At what volume per atom does the pressure of Sr (bcc) reach -0.4 GPa, within 0.1 GPa? We answer this with revPBE calculations in VASP. Keep the available settings in mind. They are 50.218, 52.501, 53.648, 54.784, 57.066, 59.349, 61.632 and 63.913 Å³, and nothing in between.

The first try is at 52.501 Å³, and it gives 1.0 GPa. The last value was too high. Since a smaller volume means a higher pressure, the right move is toward 57.066 Å³. The result there is 0.0 GPa. Using a straight line through the last two runs, we expect the target near 58.9 Å³. The closest setting is 59.349 Å³, and it gives -0.4 GPa. This is close enough to the target of -0.4 GPa, and we stop after three runs.

The table below lists all of these runs, in the order they were made.

```
volume per atom (Å³)	pressure (GPa)
52.501	1.0
57.066	0.0
59.349	-0.4
```